Tuning the volume per atom of Sc4Al2CuIr (R-3m) through the biaxial strain in the (0001) plane

At which biaxial strain in the (0001) plane does the volume per atom of Sc4Al2CuIr (R-3m) reach 18.221 Å³, to within 0.020 Å³? Calculations with SevenNet-0 in SevenNet 0.13.0 answer the question. The available runs cover -1, -0.5, 0, +0.5 and +1 % and nothing in between.

The search opens at 0 %, where the result is 18.382 Å³.

It is known that stretching a crystal usually gives it more volume. With the current value too high, the search moves to -1 % and obtains 18.222 Å³.

The value meets the target of 18.221 Å³ within the tolerance. The search is complete after two runs.